# A target elastic constant C44 among crystals that contain cadmium

The task is to find which of 9 crystals that contain cadmium has an elastic constant C44 of 8.16 GPa, within 1.00 GPa. The elastic constant C44 is calculated with revPBE in SIESTA, one candidate at a time. The table below lists the volume per atom of each candidate, as known from earlier calculations.

\begin{tabular}{lr}
\hline
candidate & volume per atom (Å³) \\
\hline
CdAu (WC type) & 20.017 \\
CdPbSe2 (R-3m) & 27.714 \\
GaInCdSe4 (I-4) & 29.815 \\
CdAg (WC type) & 20.115 \\
CdPd (WC type) & 18.372 \\
MgCd3Se4 (P3m1) & 30.524 \\
CdPbTe2 (R-3m) & 33.079 \\
MgCd3Te4 (P3m1) & 37.534 \\
Li3Cd (Fm-3m) & 18.405 \\
\hline
\end{tabular}

For crystals that contain cadmium, previous results indicate that the volume per atom and the elastic constant C44 tend to move in opposite directions, those with a larger volume per atom mostly having a lower elastic constant C44. We use this to pick candidates.

For CdPbSe2, the first candidate, the calculation gives an elastic constant C44 of 23.65 GPa.

To bring the value down, we move to a larger volume per atom and take MgCd3Te4, at 37.534 Å³. The calculation gives 8.45 GPa.

With this, the crystal that matches the target of 8.16 GPa has been found.